### Screening crystals that contain hafnium for a target density of states near the Fermi level

Task: find which of 11 crystals that contain hafnium has a density of states near the Fermi level of 0.595 states/eV per atom, within 0.020 states/eV per atom. The density of states near the Fermi level is calculated for one candidate at a time, with PBEsol in VASP.

The candidates and their mean nearest-neighbour distance, as found in earlier calculations, are as follows.

```json
[
  {"candidate": "BaHfS2 (R3m)", "mean nearest-neighbour distance (Å)": 2.55},
  {"candidate": "ZrHf2PC (R3m)", "mean nearest-neighbour distance (Å)": 2.38},
  {"candidate": "Sr2HfFeO6 (Fm-3m)", "mean nearest-neighbour distance (Å)": 2.06},
  {"candidate": "Hf4VC5 (I4/mmm)", "mean nearest-neighbour distance (Å)": 2.19},
  {"candidate": "ZrHfSi2 (Pmmn)", "mean nearest-neighbour distance (Å)": 2.70},
  {"candidate": "YZrHf2 (P-6m2)", "mean nearest-neighbour distance (Å)": 3.13},
  {"candidate": "ZrHf4CN4 (R3m)", "mean nearest-neighbour distance (Å)": 2.25},
  {"candidate": "ZrHf2VN4 (Cmmm)", "mean nearest-neighbour distance (Å)": 2.19},
  {"candidate": "HfZn3 (Cu3Au type)", "mean nearest-neighbour distance (Å)": 2.81},
  {"candidate": "Ca2HfRuO6 (I4/m)", "mean nearest-neighbour distance (Å)": 2.07},
  {"candidate": "HfSi2N3 (I4/mmm)", "mean nearest-neighbour distance (Å)": 1.98}
]
```

Earlier results on crystals that contain hafnium are used here. In that group, the density of states near the Fermi level is mostly higher where the mean nearest-neighbour distance is larger. The first run is on HfSi2N3. It gives 0.444 states/eV per atom. Below target. Next candidate: ZrHf4CN4, whose mean nearest-neighbour distance is larger at 2.25 Å. Result: 0.290 states/eV per atom. ZrHf4CN4 breaks the rule of thumb. Its result is further from the target, so the mean nearest-neighbour distance alone is not enough. The search continues. Since the result is below the target, a crystal with a larger mean nearest-neighbour distance is chosen next. This is HfZn3, whose mean nearest-neighbour distance is 2.81 Å, and its result is 0.602 states/eV per atom. This is the crystal in question, and the search is done.